Which of 13 crystals with the rock-salt structure has a maximum zone-centre phonon frequency without LO shift of 471.77 cm⁻¹, within 20.00 cm⁻¹? The maximum zone-centre phonon frequency without LO shift is calculated with AM05 in VASP, one candidate at a time.

Bulk modulus for each candidate, from earlier calculations:

```
candidate  bulk modulus (GPa)
NaBr                    18.98
AlN                    263.46
ZrN                    269.65
SnSe                    54.48
ZrC                    236.49
YAs                     81.15
PbS                     59.35
TaC                    349.60
TiN                    303.21
TiC                    270.39
InN                    177.69
NbC                    322.84
HfC                    256.03
```

For crystals with the rock-salt structure, a higher bulk modulus has mostly gone with a higher maximum zone-centre phonon frequency without LO shift in earlier results. This guides the choice here.

Run 1: SnSe, with a maximum zone-centre phonon frequency without LO shift of 35.06 cm⁻¹.

Result below target. Next candidate TiN, whose bulk modulus of 303.21 GPa is higher. It gives 535.63 cm⁻¹.

A straight line through the last two results puts the target at a bulk modulus of about 271.48 GPa. Nearest of those left is TiC, at 270.39 GPa, and it gives 546.60 cm⁻¹.

TiC breaks the rule of thumb, moving away from the target. So the bulk modulus does not settle the matter by itself. Carrying on. Result above target. Next candidate ZrC, whose bulk modulus of 236.49 GPa is lower. It gives 442.26 cm⁻¹.

Linear estimate from the last two results: target near a bulk modulus of 246.08 GPa. Closest remaining candidate is HfC (256.03 GPa). Result: 453.92 cm⁻¹.

This crystal meets the target of 471.77 cm⁻¹. Search ended after five runs.